Finding the share of Se replaced by S that gives MgCd4HgSe6 (Cm) the right band gap

The aim here is to find the share of Se replaced by S at which the band gap of MgCd4HgSe6 (Cm) reaches 2.04 eV, within 0.04 eV. Calculations with PBE0@PBE in GPAW provide the answer. Before these calculations, the crystal structures had been relaxed with a different method, r2SCAN. Because runs can only be performed at 0, 33.3, 50, 83.3 and 100 %, the question comes down to choosing among these settings.

The first run, at 50 %, gives 2.29 eV. Since the value is too high and the direction is not yet known, a second run is made at 33.3 %. It yields 2.22 eV. Since the last step was on course but too small, the next run is placed further along, at 0 %, and yields 2.02 eV. That falls inside the tolerance, which brings the search to a close. Judging by interpolation between the runs, exactly 2.04 eV lies at around 3.3 %.

Taken together, the calculations described so far appear in the following table in the order in which they were run.

<table>
<tr><th>share replaced (%)</th><th>band gap (eV)</th></tr>
<tr><td>50</td><td>2.29</td></tr>
<tr><td>33.3</td><td>2.22</td></tr>
<tr><td>0</td><td>2.02</td></tr>
</table>